At which biaxial strain in the (0001) plane does the volume per atom of Si3Ge3N8 (P-6) come to 11.742 Å³, within 0.040 Å³? We answer this with PBE+D3 calculations in CP2K 2026.2. Runs are available at -2, -1, 0, +1 and +2 % and at no other setting.

The first run, at 0 %, gives 11.537 Å³. It is known that stretching a crystal usually gives it more volume. As the present result is too low, the search continues with +2 % and finds 11.920 Å³. The last two runs define a straight line that hits the target at about +1.1 %. We calculate at the nearest available setting, +1 %, which gives 11.726 Å³. That meets the target of 11.742 Å³ within the tolerance, and the search stops after three runs.

The table below lists every run described above, in the order we carry them out.

\begin{tabular}{lr}
\hline
strain (\%) & volume per atom (Å³) \\
\hline
0 & 11.537 \\
2 & 11.920 \\
1 & 11.726 \\
\hline
\end{tabular}